Target: a bulk modulus of 28.2 GPa, within 2.0 GPa. Candidates: 13 crystals that contain sulfur. Each is calculated in turn with MACE-MPA-0+D3(BJ) in MACE 0.3.16.

Earlier calculations give the formation energy of each candidate:

```
candidate	structure	formation energy (eV/atom)
ZrTiSe2S2	P3m1	-1.371
Zn3Cd2HgS6	P3m1	-0.662
Mg2Pb3SeS4	R3m	-0.928
Hf2TiSe3S3	P3m1	-1.441
Zr2TiSe3S3	P3m1	-1.411
Al3GaS6	R3	-1.028
Y4Cu4SeS3O4	I4mm	-2.114
Ga4Te3S	Cm	-0.406
HgSbS3	P-1	-0.079
Hf2Sn2Se7S	Cm	-0.920
GeSn3Se3S5	Pm	-0.424
Zn2Ag4Si2S7O	P1	-0.661
Bi2Sb2TeSe2S3	Pm	-0.365
```

For crystals that contain sulfur, earlier results indicate that the bulk modulus is mostly lower where the formation energy is higher. The search uses this to decide which candidate to try.

1. First candidate: Al3GaS6, with 102.9 GPa.
2. That is too high. So the next candidate has a higher formation energy: HgSbS3, with -0.079 eV/atom. It gives 27.7 GPa.

That matches 28.2 GPa. Search done after two runs.